## Matching a chosen band gap within crystals of three elements

Of 12 crystals of three elements, one is sought whose band gap is 3.4 eV, within 0.1 eV. Runs use RPBE+D3 in GPAW 26.7.0, one candidate after another. Relaxation of the structures was done first, with PBE. Known in advance for every candidate is its mean atomic mass, given here.

```
candidate,structure,mean atomic mass (u)
Mg2In2O5,C2/m,39.80
Al2SbAs,P-4m2,62.66
AlIn5Sb6,P3m1,110.97
Al3InO6,R3,29.18
SrPbO3,Cmcm,68.56
GaAsO4,P3_121,34.77
KLaSi4,Pmmm,48.39
LiHF2,R-3m,11.49
Ga3InSb4,Pmm2,101.38
GaAl3N4,Cm,25.84
LaGaO3,cubic perovskite,51.33
MgGeO3,R32,28.99
```

Earlier results suggest a rule for crystals of three elements. Those with a higher mean atomic mass mostly show a smaller band gap, and the next candidate is picked accordingly.

LiHF2 is calculated first and gives 8.4 eV. That is too high, so next comes a crystal with a higher mean atomic mass: Al2SbAs, at 62.66 u. It gives 0.8 eV. Joining the last two points with a straight line gives a mean atomic mass near 45.15 u. KLaSi4, with 48.39 u, is nearest among the rest and gives 0.0 eV. The result for KLaSi4 moved away from the target, against the rule of thumb. So mean atomic mass is not all that counts. The search continues. Since the value is too low, GaAl3N4 is chosen for its lower mean atomic mass of 25.84 u. Its result is 3.4 eV. This is the crystal in question, and the search ends.